**Screening point defects in crystals that contain manganese for a target substitution energy**

This search looked for a crystal among 9 point defects in crystals that contain manganese whose substitution energy was 0.920 eV to within 0.050 eV. Each candidate was calculated separately with PBE in VASP 6.6.1.

Earlier calculations had already given change in volume per atom for every candidate. These values are listed below.

| candidate | crystal structure | defect | change in volume (%) |
|---|---|---|---|
| Mn2ZnSe4 | I4_1/amd | Cu-doped, cell of 28 atoms | -1.606 |
| LiNbMnO4 | P4_322 | F-doped, cell of 28 atoms | 0.282 |
| Mn2Ni3Pd3 | P-4m2 | Cu-doped, cell of 32 atoms | -0.334 |
| Mn2BiSbO6 | R3 | Cd-doped, cell of 30 atoms | 3.101 |
| Mn2AlB2 | Cmmm | Br-doped, cell of 25 atoms | 13.415 |
| MnB2 | P6/mmm | Co-doped, cell of 24 atoms | -0.471 |
| CaMnSi | P4/nmm | Ga-doped, cell of 24 atoms | 0.915 |
| Li2NbMn3O8 | C2/m | Mg-doped, cell of 28 atoms | -1.108 |
| Nb2MnCoSb2 | R3m | Pt-doped, cell of 24 atoms | 2.250 |

Among point defects in crystals that contain manganese, a larger change in volume per atom had mostly gone with a higher substitution energy in earlier results, and the choice was guided by this.

1. Starting with Mg-doped Li2NbMn3O8, the result was -2.364 eV.
2. To bring the value up toward the target, Pt-doped Nb2MnCoSb2 was taken next for its larger change in volume per atom of 2.250 %. The result was 0.235 eV.
3. The last two results, joined by a straight line, suggested a change in volume per atom of about 3.135 %. The next run was therefore for Cd-doped Mn2BiSbO6, at 3.101 %, and gave 1.458 eV.

Outcome of the search: no match. Following the results and the rule used to choose candidates, the change in volume per atom of the wanted crystal was expected to lie between 2.250 % and 3.101 %. No untried candidate was in that window. The closest value, 1.458 eV, came from Cd-doped Mn2BiSbO6.